Search for the strain along [001] under uniaxial stress that gives GeSnTeSe (Pmn2_1) a target band gap

At which strain along [001] under uniaxial stress does GeSnTeSe (Pmn2_1) have a band gap of 0.72 eV? A deviation of up to 0.01 eV is accepted. The search uses TASK calculations run in GPAW 26.7.0. Structures were not relaxed in this step. They had been relaxed beforehand with rev-vdW-DF2. Only the settings -1, 0, +1 and +2 % are available for runs.

Run 1: 0 %. Result: 0.70 eV. The result lies below the target. The direction of change is not yet known. A second run follows at +2 %. It gives 0.78 eV. The target is bracketed by 0 % and +2 %. A run at +1 % follows. It gives 0.73 eV. The target of 0.72 eV is met within the tolerance. The search stops here.

The following table gives every run described so far. The rows follow the order in which the runs were made.

| strain (%) | band gap (eV) |
|---|---|
| 0 | 0.70 |
| 2 | 0.78 |
| 1 | 0.73 |